For Ba2ZrTiO6 (Fm-3m), the pressure is varied until the volume per atom reaches 13.4 Å³, within 0.1 Å³. Each value comes from PBE in CP2K. Settings available for runs: 0, 5, 10 and 20 GPa. Intermediate values are not covered.

A first run at 5 GPa yields 13.8 Å³. Pressure lowers the volume per atom. With the value so far too high, the search continues at 10 GPa, which yields 13.4 Å³. This meets the target of 13.4 Å³ within tolerance, and the search ends after two runs in total.